The target is a mean nearest-neighbour distance of 2.12 Å, with a tolerance of 0.04 Å. We compute candidates from 11 crystals of space group I4/mmm one after the other, using SevenNet-0 in SevenNet 0.13.0. The following table gives the known mean atomic mass of each candidate:

| candidate | mean atomic mass (u) |
|---|---|
| TiAu2 | 147.27 |
| Pb3Te2Se | 159.30 |
| Sn3Te2Se | 115.05 |
| Ge3Te2Se | 92.01 |
| Sr2TiO4 | 41.01 |
| BaAg2Se2 | 102.20 |
| Zn2SnO3 | 49.58 |
| Sr3Hf2O7 | 60.99 |
| Na2Li2I2O | 47.09 |
| Bi2TeO2 | 115.51 |
| BaMn2P2 | 61.83 |

For crystals of space group I4/mmm, earlier results link a higher mean atomic mass with a larger mean nearest-neighbour distance in most cases. The next choice relies on this.

The first candidate is Na2Li2I2O, and its mean nearest-neighbour distance comes out as 2.34 Å. To lower the result, we pick Sr2TiO4, whose mean atomic mass is lower at 41.01 u. The calculation gives 2.13 Å. This crystal is the one the search looks for, and the search ends after two runs.